This report tracks a search: we vary the pressure for Ti2NiPdSi4 (Pm) until its density reaches 5.664 g/cm³ within 0.008 g/cm³, calculating with PBEsol in the unnamed plane-wave code. We restrict the search to 0, 1.5, 3 and 4.5 GPa, since the setup allows runs at these settings only.

We start at 0 GPa and get 5.605 g/cm³.

The result so far is too low. Since pressure raises the density, the search moves to 1.5 GPa, which gives 5.659 g/cm³.

That meets the tolerance, and the search for 5.664 g/cm³ ends here.